The aim is to identify which of 8 films with (11-20) faces has an ionisation energy of 6.031 eV, within 0.020 eV. The ionisation energy is calculated for one candidate at a time, using PBEsol in GPAW. The band gap of each candidate is known from earlier calculations and is listed below.

```
candidate          crystal structure             film  band gap (eV)
In2CS(11-20)                    P3m1            7.6 Å          0.507
Mg3HgTe2S2(11-20)               P3m1            6.5 Å          2.072
CuCl(11-20)                 wurtzite            7.5 Å          1.354
Y2ScAlO6(11-20)                  R-3           10.9 Å          3.770
MgCdSe2(11-20)                  R-3m            7.9 Å          0.568
SiGe(11-20)                 wurtzite  5.9 Å, H-capped          2.088
Ge3Sn(11-20)                    P3m1  8.3 Å, H-capped          1.108
Zn2HgTe3(11-20)                 P3m1            4.4 Å          1.903
```

Among films with (11-20) faces, a larger band gap has mostly been found together with a higher ionisation energy in earlier results, and the search is directed accordingly.

1. The first candidate is Ge3Sn(11-20), whose ionisation energy comes out as 4.620 eV.
2. As the result is too low, a candidate with a larger band gap is taken next. For Y2ScAlO6(11-20) (3.770 eV), the calculation gives 6.031 eV.

This crystal meets the criterion, and no further candidates need to be examined.